Which of 12 crystals that contain nickel has a longitudinal speed of sound of 3.0 km/s, within 0.1 km/s? To find out, we calculate the longitudinal speed of sound with PET-OMat-S in UPET 0.3.1, one candidate at a time. The following table gives, for each candidate, the volume per atom found in earlier calculations.

| candidate | structure | volume per atom (Å³) |
|---|---|---|
| CoNi2IrSi8 | C2/m | 13.7 |
| FeNiPtW | P4mm | 13.7 |
| CoNiPtRu | Pmmm | 12.9 |
| Mn5Ni4Pt3 | Pm | 13.0 |
| In2Ni2Bi | P3m1 | 19.9 |
| Ni3PtRu4 | P4/mmm | 12.9 |
| NiCuRu | I4mm | 12.2 |
| Ni3Ag2Sn2 | C2/m | 17.5 |
| Co2Ni3Ru3 | P-4m2 | 12.0 |
| NbNiGe | P6_3mc | 14.7 |
| NiCuRu2 | R-3m | 12.8 |
| Ni2PdPt | R-3m | 13.4 |

Among crystals that contain nickel, earlier results show that the longitudinal speed of sound is mostly lower when the volume per atom is larger. This guided which candidate we tried. The calculation for NiCuRu, the first candidate, gives 5.5 km/s. This is too high, so we next take a crystal with a larger volume per atom: Ni3Ag2Sn2, whose volume per atom is 17.5 Å³. It gives 3.6 km/s. From a linear estimate based on the last two results, a volume per atom of about 19.2 Å³ should reach the target. The best match left is In2Ni2Bi, at 19.9 Å³, which gives 3.0 km/s. So this is the crystal that was sought, and the search ends at this point.